At which share of Cd replaced by Zn does the Debye temperature of CdO (zinc blende) come to 253.55 K, within 9.00 K? Calculations with PBE, carried out in VASP, are used to answer this. Only the settings 0, 25, 50, 75 and 100 % are available for the runs.

Starting at 0 %, the calculation gives 224.63 K.

The first run, at the extreme setting, gave a value that was too low, which leaves only one direction open. The run at 50 % comes next and yields 292.64 K.

Drawing a straight line through the last two points puts the target near 21 %. The next run is therefore made at 25 %, the nearest available setting, and gives 252.22 K.

With 252.22 K at 25 %, the target of 253.55 K is met. In total, three runs were needed.